# Matching a required density across crystals of space group C2 that contain oxygen

The aim was to find, among 11 crystals of space group C2 that contain oxygen, a crystal whose density equals 7.00 g/cm³ to within 0.10 g/cm³. Each candidate was calculated in turn using PET-OMat-S in UPET 0.3.1. The mean atomic mass, which is already known for every candidate, is listed below.

```
candidate	mean atomic mass (u)
Si2GeSnO8	31.3
Li8V2SbAsO12	22.8
BaCuB2O5	33.6
V2FeAuO7	42.4
Na4ZrCO6	24.3
LiFeAs2O7	29.5
V2MnCdO7	34.7
LiGaAs2O7	30.8
ZrSi2O6	27.0
Ge2SnO6	40.0
Li2AlInW4O16	47.8
```

In previous work on crystals of space group C2 that contain oxygen, crystals with a higher mean atomic mass were found for the most part to have a higher density. This observation informed the order in which candidates were examined.

We began with ZrSi2O6, for which the density was calculated to be 2.74 g/cm³. The result lies below the target. The next candidate, Li2AlInW4O16, has a higher mean atomic mass (47.8 u) and gave 6.97 g/cm³. This crystal thus satisfies the target of 7.00 g/cm³ and concludes the search.